What we set out to find was the pressure that brought the band gap of Sr3ZrHfTiO9 (Amm2) to 2.746 eV within 0.007 eV, using LDA calculations in GPAW. Only the settings 0, 5, 10 and 20 GPa are admissible for the calculations.

We opened with a run at 0 GPa. It returned 2.598 eV. That first run, at the outermost setting, gave a value that was too low. Nothing lay past it, so we went the other way to 10 GPa, and the result was 2.684 eV. A straight line through the last two runs reached the target at about 17.2 GPa. The nearest setting available was 20 GPa, and it gave 2.747 eV. That fell inside the tolerance, and we were done after three runs.